Which of 8 crystals that contain mercury has a minimum direct gap of 2.65 eV, within 0.05 eV? To find out, the minimum direct gap was calculated for one candidate after another with LDA in GPAW. Before these calculations, the structures were relaxed using a different method, HSE06+D3.

For each candidate, the known mean atomic mass is shown in the table below.

```
candidate  structure  mean atomic mass (u)
HgS           P3_221                   116
HgH6C2        P2_1/c                    26
HgCl          I4/mmm                   118
HgF           I4/mmm                   110
GaHgCl4          P-1                    69
HgCl2           Pnma                    90
HgBr          I4/mmm                   140
HgI           I4/mmm                   164
```

The choice of candidates was guided by earlier results for crystals that contain mercury, in which a higher mean atomic mass is mostly accompanied by a smaller minimum direct gap.

I began with HgCl, which gives 3.15 eV.

Since the result is too high, I moved to HgBr, whose mean atomic mass is higher at 140 u, and this gives 2.66 eV.

The result is within the tolerance of the target, which means this is the crystal being looked for. The search took two runs.